The question is which of 14 crystals of space group P3m1 has a bulk modulus within 1.0 GPa of 46.4 GPa. Stillinger-Weber calculations in LAMMPS 22 Jul 2025 are done for one candidate at a time. The following table gives the volume per atom of every candidate. These values come from earlier calculations.

```
candidate,volume per atom (Å³)
Hg6Te2SeS3,28.143
Hg4TeSe2S,28.576
CdHg4S5,25.074
HgCdSe2,27.914
ZnCd3Te4,32.435
Cd2HgS3,24.933
Zn7HgTe2S6,22.771
Cd5Hg3SeS7,25.293
Hg8Te4SeS3,29.467
Zn2HgTe2S,26.762
Zn4Hg4SeS7,22.784
Cd3Hg3Te5Se,32.763
Zn3HgTe2SeS,25.833
Hg4SeS3,25.833
```

Earlier results for crystals of space group P3m1 show that those with a larger volume per atom mostly have a lower bulk modulus. This was used to guide the choice. The first calculation is for HgCdSe2 and gives 52.6 GPa. Since the value is too high, the next candidate should have a larger volume per atom. Hg4TeSe2S (28.576 Å³) is chosen and gives 50.9 GPa. From the last two results, a linear estimate gives roughly 30.328 Å³ for the volume per atom. The candidate left that comes nearest is Hg8Te4SeS3 (29.467 Å³). It gives 49.5 GPa. A straight line through the last two results puts the target at a volume per atom of about 31.440 Å³. Of the crystals left, ZnCd3Te4 comes nearest, at 32.435 Å³, and gives 45.7 GPa. The result matches the target of 46.4 GPa, so this is the crystal sought. The search took four runs.